For ScInO3 (R32), we look for the biaxial strain in the (0001) plane that brings the minimum direct gap to 2.97 eV, to within 0.03 eV, using PBEsol calculations in GPAW 26.7.0. Runs can be done only at 0, +1, +2 and +3 %, and at no other settings.

We start at 0 %, which gives 3.14 eV. Run one used an extreme setting, and its value was too high. That leaves settings on one side only, and +2 % comes next, giving 2.78 eV. The last two runs, joined by a straight line, suggest about +0.9 %. At +1 %, the nearest setting on offer, the result is 2.98 eV. This is close enough to 2.97 eV, and the search ends.